The target is a shortest interatomic distance of 1.917 Å for TiO2 (anatase), with a tolerance of 0.002 Å. The setting varied is biaxial strain in the plane normal to [001]. Each run is a PBE calculation in the unnamed code. The settings that can be computed are -3, -2.4, -1.8, -1.2, -0.6 and 0 %.

The search starts at -3 %. The result there is 1.909 Å. The last result was too low. The choice of the next setting follows from the fact that stretching a crystal usually moves its atoms apart. That setting is -1.8 %. It yields 1.923 Å.

The last two points, joined by a straight line, meet the target at about -2.31 %. The closest setting on offer is -2.4 %. There the value is 1.916 Å. The result meets the target within the tolerance. No further runs are needed.